# Screening crystals of four elements by minimum direct gap

This report follows a search among 10 crystals of four elements. The target is a minimum direct gap of 2.695 eV within 0.100 eV, and we calculate each candidate with PBEsol in VASP. We already know the mean atomic mass of all candidates, as the following table shows.

| candidate | structure | mean atomic mass (u) |
|---|---|---|
| HfZnAl2N4 | Pm | 44 |
| Zr3Ti2Pb5O15 | Cm | 66 |
| NbPb2BiO6 | Amm2 | 81 |
| BaCdAs2O7 | P-1 | 47 |
| ZrHfSi2O8 | P-4m2 | 38 |
| Ba4BiPS | I4mm | 117 |
| HfAl2PbO6 | P4/mmm | 54 |
| CsMo2BO8 | P-3m1 | 39 |
| TaNbCu6S8 | P-42m | 57 |
| Cs2Ge2BrCl5 | Cmmm | 67 |

Among crystals of four elements, a higher mean atomic mass mostly goes with a smaller minimum direct gap, according to earlier results. The search uses this to pick candidates.

We start with CsMo2BO8, which gives 3.465 eV. To bring the value down, we take TaNbCu6S8, a crystal with a higher mean atomic mass of 57 u. The result is 1.939 eV. A linear estimate from the last two results suggests a mean atomic mass of roughly 48 u. The closest remaining candidate is BaCdAs2O7, with 47 u, whose calculation yielded 2.659 eV. This crystal is the one the search looks for, so it ends here.